Our task is to find the biaxial strain in the (001) plane at which Mn2SiGe (P2_1) has a volume per atom of 11.70 Å³, within 0.03 Å³. We shall do this by running PBEsol calculations in the unnamed code. Runs are possible at -1.6, -0.8, 0, +0.8 and +1.6 %, and at no other settings in between or beyond these.

Our first calculation is at +1.6 %. The result is 12.08 Å³. With the value currently too high, we can use the fact that stretching a crystal usually gives it more volume. This points us to +0.8 %, which gives 11.95 Å³. If we draw a straight line through the last two results, it meets the target at roughly -0.74 %. We therefore run at -0.8 %, the closest available setting, and get 11.69 Å³. This lies within the tolerance, so the search is finished after three runs.